Selecting from crystals that contain tin by transverse speed of sound

Problem: find one of 8 crystals that contain tin with a transverse speed of sound of 3.202 km/s, allowing 0.090 km/s. Calculations use PBEsol in the unnamed code, one candidate at a time.

The mean nearest-neighbour distance of each candidate is known from earlier calculations and is listed below.

| candidate | mean nearest-neighbour distance (Å) |
|---|---|
| CdSnSe2 (R3m) | 2.685 |
| Sn3PbSeS3 (Immm) | 2.898 |
| ZnSnTe2 (Cm) | 2.800 |
| InAuPd2Sn (P3m1) | 2.676 |
| SrCaSn2O6 (P4/mmm) | 2.182 |
| Mg2SnS3 (Immm) | 2.614 |
| Sn3PbSe2S2 (P4/mmm) | 2.942 |
| Si14GeSn (P-42m) | 2.374 |

The choice is guided by a trend seen in earlier results for crystals that contain tin: a larger mean nearest-neighbour distance mostly comes with a lower transverse speed of sound.

The first run concerns SrCaSn2O6 and gives 3.909 km/s. This result is too high. A crystal with a larger mean nearest-neighbour distance is tried next. That is Si14GeSn, with a mean nearest-neighbour distance of 2.374 Å. It gives 4.416 km/s. Si14GeSn does not follow the expected trend, and its result lies further from the target. Factors other than the mean nearest-neighbour distance play a part. We continue. Since the value lies above the target, CdSnSe2 follows, with its larger mean nearest-neighbour distance of 2.685 Å. It yields 1.536 km/s. This is too low, so a crystal with a smaller mean nearest-neighbour distance is tried next: Mg2SnS3, whose mean nearest-neighbour distance is 2.614 Å. It gives 3.213 km/s. The search therefore ends with this crystal.